## Mn2Co4GeSb (R-3m): finding the right biaxial strain in the (0001) plane for a target maximum atomic spin moment

What biaxial strain in the (0001) plane puts the maximum atomic spin moment of Mn2Co4GeSb (R-3m) at 2.91 μB? Within 0.01 μB is good enough. We try settings one by one with LDA in Quantum ESPRESSO. Runs are possible at -3, -2, -1 and 0 %. That's the full list.

First run: 0 %. Result: 2.98 μB.

Too high at the extreme setting. So we can drop that end and look only the other way. -1 % is next. The result is 2.95 μB.

A linear estimate from the last two runs says about -2.3 %. Closest available is -2 %. It gives 2.91 μB.

That is close enough to 2.91 μB. The search is done after three runs.